At which shear strain between [110] and [001] does the minimum direct gap of NaTaO3 (cubic perovskite) reach 2.937 eV, within 0.008 eV? Calculations with vdW-DF-C09 in SIESTA answer this. For this question the available settings are 0, +1.5, +3 and +4.5 %. No other values can be computed.

The first run, at +4.5 %, gives 2.820 eV.

The first run used a setting at one end of the available range, and its result was too low. Only settings on one side of it remain, so the next run uses +1.5 %, which gives 2.935 eV. The result lies within the tolerance, and the search stops here.